This search looked for the thickness of a film with (0001) faces at which VSi2 (P6_422) had a work function of 4.349 eV, within 0.004 eV. All runs used PBEsol in CP2K. The available settings were 4.2, 6.3, 8.4 and 10.6 Å, and no runs were made at other values.

A first run was made at 6.3 Å. It gave 4.358 eV. Because the value was too high and one run could not tell the direction, the next run was placed at 4.2 Å. It gave 4.566 eV. Because the last step went the wrong way, we ran the calculation at 8.4 Å on the other side and obtained 4.349 eV. This met the requirement, and no further runs were made.